Target ionisation energy in films with (010) faces that contain tellurium

Which of 13 films with (010) faces that contain tellurium has an ionisation energy within 0.070 eV of 5.833 eV? Candidates are calculated one by one with HSE06@PBE in GPAW 26.7.0. The crystal structures were relaxed with r2SCAN before these calculations.

Earlier calculations provide the band gap of all candidates. They are collected in the table below.

```
candidate         crystal structure    film  band gap (eV)
Cd3Te2Se(010)                  Imm2   6.7 Å            2.2
MgCd2Te2Se(010)                  Cm   4.5 Å            3.0
Zn2BeTeS2(010)                 Imm2   5.9 Å            1.7
Cd2TeSe(010)                 Pmn2_1   8.9 Å            2.0
ZnCdTe2(010)                     Cm  11.1 Å            2.2
LaAsTe(010)                    Pnma   8.3 Å            1.3
TlAgTe(010)                    Pnma   4.8 Å            1.1
ZnBeHgTe3(010)                   Cm   4.3 Å            2.7
BeCd4Te3Se2(010)                 Cm   6.5 Å            2.3
ZnCdHgTe3(010)                 Imm2   6.7 Å            1.9
Mg2Zn4Te3S3(010)                 Cm   6.2 Å            3.2
MgCdHgTe3(010)                 Imm2   9.2 Å            2.0
Ge2TeSe(010)                     Cm   8.1 Å            1.2
```

Earlier results for films with (010) faces that contain tellurium show that those with a larger band gap mostly have a higher ionisation energy. This guides the choice of the next candidate.

The search starts with Ge2TeSe(010), which gives 5.145 eV. The result is too low, so the next candidate has a larger band gap: ZnCdHgTe3(010), at 1.9 eV. It gives 5.481 eV. Joining the two most recent results by a straight line indicates a band gap of about 2.6 eV. Among those left, ZnBeHgTe3(010) (2.7 eV) lies nearest and gives 5.796 eV. This crystal meets the target, which ends the search.